Which of 13 crystals that contain bismuth has a Debye temperature of 273.5 K, within 9.0 K? To find out, the Debye temperature was calculated for one candidate after another with MACE-MPA-0 in MACE. Earlier calculations give the mean nearest-neighbour distance for every candidate, as shown in the following table.

| candidate | structure | mean nearest-neighbour distance (Å) |
|---|---|---|
| LaPtBi | half-Heusler | 3.008 |
| AuPtSn6Bi2 | C2 | 2.859 |
| CuAuSn6Bi2 | C2 | 2.842 |
| Ni4BiAs3 | Pmm2 | 2.464 |
| MgZrBi2 | R-3m | 3.022 |
| K2TlBi3S6 | C2/m | 2.956 |
| Ba2NbBiO6 | P4/mmm | 2.281 |
| Al3B3Bi2SbAs3 | Cm | 2.254 |
| RuBiO3 | R3m | 2.081 |
| ZnNiBi2 | P-3m1 | 2.700 |
| Ba4BiSb2AsO12 | I4/mmm | 2.225 |
| NaBi3 | Cu3Au type | 3.509 |
| Lu2BiAs | R-3m | 2.925 |

Earlier results for crystals that contain bismuth show that those with a larger mean nearest-neighbour distance mostly have a lower Debye temperature, and this was used to guide the choice of candidates.

1. For the first candidate, MgZrBi2, the Debye temperature is 173.9 K.
2. The result falls short of the target, so Ni4BiAs3 was chosen for its smaller mean nearest-neighbour distance (2.464 Å). It gives 281.4 K.

As this falls within the tolerance, this crystal is the one sought, and no further crystals were examined.